This part of the data set asks at which share of Te replaced by Se the mean nearest-neighbour distance of BiSbTe3 (single layer) reaches 3.04 Å, within 0.01 Å. The answer comes from calculations with PBE in GPAW. Calculations exist at 0, 16.7, 50, 83.3 and 100 %. Settings in between were not run.

A first run is made at 50 %. It gives 2.90 Å.

This is too low. With one run it is not yet clear which way to go, so a second run is made at 16.7 %. It gives 2.97 Å.

The direction was right, but the step was too short. The next run, at 0 %, gives 3.04 Å.

Since this falls within the tolerance, the search is complete.